Using PET-OMat-S in UPET 0.3.1, we calculate the density of 12 crystals of space group Amm2 one by one until we find a density of 8.9 g/cm³ within 0.2 g/cm³. The table lists the mean atomic mass of the candidates, which is known in advance.

```
candidate     mean atomic mass (u)
Sr2ZrTiO6                     41.0
Mg4GaInAg2S8                  47.1
FeCo9                         58.6
ScInN2                        46.9
Ge5Sn3                        89.9
TiW2CN2                       75.9
Mn2Fe5Co                      56.0
WMoSi2Ge2                     80.2
Si7C                          26.1
ZrCo2SnH6                     33.4
SnPN3                         38.3
GdScSi2                       64.6
```

Previous results for crystals of space group Amm2 indicate that the density is mostly higher when the mean atomic mass is higher. That helps us choose among the candidates.

Our first candidate, Mn2Fe5Co, gives 8.2 g/cm³.

The result is below target, so FeCo9, with a higher mean atomic mass of 58.6 u, is next. It gives 9.0 g/cm³.

The search ends here, since this is the crystal we wanted.